For NbAg3S4 (P-43m), the share of S replaced by Te is sought at which the band gap comes to 2.818 eV (within 0.050 eV). Calculations with HSE06@PBE in GPAW were used for this. Structural relaxation was done separately with PBEsol, and the relaxed structures were used as input. Calculations can be carried out at 0, 25, 50 and 75 % only.

The initial run was done at 75 % and yields 1.809 eV.

A result that is too low at the edge of the range leaves only one direction open. Accordingly, 25 % was chosen next, giving 2.494 eV.

The linear estimate based on the last two points is about 1 %. Since 0 % is the nearest setting that can be used, it was run next and yields 2.841 eV.

The result is close enough to the target of 2.818 eV, and three runs were needed in total.

Each of the runs discussed above is collected in the table that follows, ordered as they were run.

| share replaced (%) | band gap (eV) |
|---|---|
| 75 | 1.809 |
| 25 | 2.494 |
| 0 | 2.841 |